The aim is to find the share of Nb replaced by Ta at which the mean nearest-neighbour distance of Nb4AsP3 (Cm) reaches 2.5444 Å, within 0.0005 Å. Calculations with PBE in CP2K are used to answer this. Calculations are available only at the settings 0, 25, 50, 75 and 100 %.

At 0 %, the first calculation yields 2.5538 Å. First run: extreme setting, value too high. Only the settings on one side remain, so 25 % comes next. Result: 2.5506 Å. The last two results, joined by a straight line, point to about 73 %. Since the nearest available setting is 75 %, the next run is made there. It gives 2.5447 Å. That result is within the tolerance, and the search is complete after three runs.